# Which share of Al replaced by Sc gives GaAlP2 (P-4m2) the wanted lattice parameter a

For GaAlP2 (P-4m2), the share of Al replaced by Sc that gives a lattice parameter a of 3.9482 Å, within 0.0040 Å, is sought here with PET-MAD-S 1.6 in UPET. Calculations can be carried out only at the following settings: 0, 25, 50, 75 and 100 %.

A first run at 100 % yields 3.9689 Å. With the first run at the end of the available range and its result too high, all remaining candidates lie on one side. 75 % is tried next and gives 3.9554 Å. Drawing a straight line through the last two results points to about 62 %. At 50 %, the nearest setting available, the result is 3.9458 Å. This is within the tolerance of the target, and the search ends.